Matching a target elastic constant C33 within crystals that contain lanthanum

The study searches 8 crystals that contain lanthanum for one with an elastic constant C33 of 223.18 GPa, within 6.00 GPa. We compute the elastic constant C33 for one candidate after another, using PBEsol in the unnamed code. Each candidate already has a calculated mean nearest-neighbour distance, shown in the table.

| candidate | structure | mean nearest-neighbour distance (Å) |
|---|---|---|
| LaAuSi | P6_3mc | 2.7405 |
| Ca3La3Pb2 | R-3m | 3.4902 |
| La3Sb2S | P-3m1 | 3.0911 |
| La2Sb | I4/mmm | 3.2760 |
| LaCe2O3 | P-3m1 | 2.4694 |
| La2TiInO6 | R-3 | 2.0997 |
| LaPd5 | P6/mmm | 2.7312 |
| La2TiRuO6 | P4/mmm | 2.0890 |

The choice follows a trend in earlier results for crystals that contain lanthanum: a larger mean nearest-neighbour distance usually comes with a lower elastic constant C33. The search starts with LaAuSi and yields 96.88 GPa. The value falls short, so we move to La2TiInO6, with a smaller mean nearest-neighbour distance of 2.0997 Å. It returns 219.44 GPa. That matches the target of 223.18 GPa, and the search stops after two runs.